# Adjusting biaxial strain in the (0001) plane to reach a chosen volume per atom in TaVSn2TeSeS6 (P3m1)

Question: at which biaxial strain in the (0001) plane does the volume per atom of TaVSn2TeSeS6 (P3m1) reach 23.37 Å³, within 0.03 Å³? Calculations with rVV10 in the unnamed plane-wave code are used to find out. Runs can be done only at 0, +0.8, +1.6 and +2.4 %.

At 0 % the result is 23.15 Å³.

So far the value is too low. Known from physics: stretching a crystal usually gives it more volume. Next run uses +0.8 % and gives 23.39 Å³.

That is within the tolerance of the target, so the search stops here.

Between the runs, the exact value of 23.37 Å³ would be hit at roughly +0.733 %.